Phonon-limited electron mobility at 300 K in the strained plane of Zn2TeSe (P-4m2) as a function of biaxial strain in the (001) plane

A target phonon-limited electron mobility at 300 K in the strained plane of 875.68 cm²/(V s), with a tolerance of 2.00 cm²/(V s), is set for Zn2TeSe (P-4m2). The required biaxial strain in the (001) plane is located by calculations with PBEsol in Quantum ESPRESSO 7.5. The mobility also draws on other calculations: HSE06 bands from VASP, and GGA electron–phonon couplings from Quantum ESPRESSO. Runs are restricted to -3.6, -2.4, -1.2 and 0 %.

The search is started at 0 %, where 828.59 cm²/(V s) is obtained. -1.2 % was chosen next and gave 845.63 cm²/(V s). It was selected because the first run, made at an extreme setting, gave a value that was too low, which leaves only the settings on one side.

A straight-line estimate through the last two points gives about -3.3 %. The nearest available setting is -3.6 %, and it yields 875.89 cm²/(V s). The tolerance is met, and the search is concluded after three runs.